The aim is the biaxial strain in the (11-20) plane at which SiGe5 (P3m1) has a mean nearest-neighbour distance of 2.450 Å, within 0.001 Å. Runs with PBEsol in VASP are used to find it. Runs are available only at 0, +0.75, +1.5 and +2.25 %.

Starting at 0 % gives a value of 2.425 Å. It is known that stretching a crystal usually moves its atoms apart. The value so far being too low, +1.5 % was chosen next and gave 2.441 Å. A linear estimate points to roughly +2.34 %, so the next run is at the nearest setting, +2.25 %. It gives 2.449 Å. This meets the target of 2.450 Å within the tolerance, and the search stops after three runs.

The following table gives every run described above, in order of execution.

```
strain (%)  mean nearest-neighbour distance (Å)
0                                         2.425
1.5                                       2.441
2.25                                      2.449
```